**Adjusting biaxial strain in the (001) plane to reach a set volume per atom for Ba2YNbO6 (Fm-3m)**

Question: at which biaxial strain in the (001) plane does the volume per atom of Ba2YNbO6 (Fm-3m) reach 15.53 Å³, within 0.03 Å³? Answered by calculations with PBE in GPAW. Settings that can be run are limited to -0.75, 0, +0.75 and +1.5 %.

Starting at 0 %, the result is 15.37 Å³. With the value too low, +0.75 % is taken next, since stretching a crystal usually gives it more volume. Obtained: 15.54 Å³. That meets the target 15.53 Å³ within tolerance. Search stopped after two runs. Exactly 15.53 Å³ would lie at about +0.706 %, interpolated from the runs.